**Crystals that contain bromine: finding a match for a target minimum direct gap**

We're looking among 8 crystals that contain bromine for one with a minimum direct gap of 3.537 eV, to within 0.200 eV. We work through them one by one, using G0W0@PBE in ABINIT 10.8.3. The structures themselves were relaxed beforehand with PBE. We already have the mean atomic mass for every candidate, listed below.

| candidate | mean atomic mass (u) |
|---|---|
| NaBr (rock salt) | 51.4 |
| LiBr (rock salt) | 43.4 |
| TaBrO2 (P4/mmm) | 73.2 |
| CsBr (rock salt) | 106.4 |
| RbPbBr3 (cubic perovskite) | 106.5 |
| RbKIBr (P4/mmm) | 82.8 |
| RbBr (rock salt) | 82.7 |
| KBr (rock salt) | 59.5 |

In crystals that contain bromine, the trend from earlier results is that the minimum direct gap is mostly smaller where the mean atomic mass is higher. We'll let that guide the choice.

Starting with KBr, the result is 6.834 eV. The value being too high, the search turns to CsBr, which has a higher mean atomic mass (106.4 u). Its calculated value is 6.568 eV. Too high. Next is RbPbBr3, whose mean atomic mass is higher at 106.5 u, and it gives 2.776 eV. If you put the results so far next to the rule that guided the search, the window for mean atomic mass is 106.4 u to 106.5 u. That's where the crystal we're after should be. The trouble is that none of the remaining candidates lands there. Our nearest result is for RbPbBr3: 2.776 eV.